# Finding a crystal with a chosen refractive index among crystals that contain sodium

The task is to find, among 8 crystals that contain sodium, one whose refractive index is 1.877 to within 0.006. Each candidate is calculated in turn with PBE in VASP 6.6.1. Before these calculations, the structures were relaxed with a different method, PBEsol.

From earlier calculations we already know the band gap of every candidate. These values are collected in the following table.

```
candidate         band gap (eV)
NaBr (rock salt)            4.2
Na2PdH4 (I4/mmm)            2.2
KNaPdH4 (I-4m2)             2.3
Na4Br3Cl (Pm-3m)            4.4
NaLiCl2 (P4/mmm)            5.7
Na4BrCl3 (Pm-3m)            4.9
Na2BrCl (P4/mmm)            4.6
NaCl (rock salt)            5.2
```

We can be guided by a trend seen before in crystals that contain sodium: those with a larger band gap mostly have a lower refractive index.

A calculation for KNaPdH4 comes first and yields 1.773. The result is below the target. The next candidate should have a smaller band gap, so we take Na2PdH4 (2.2 eV) and obtain 1.880. Since this crystal meets the target, the search is finished after two runs.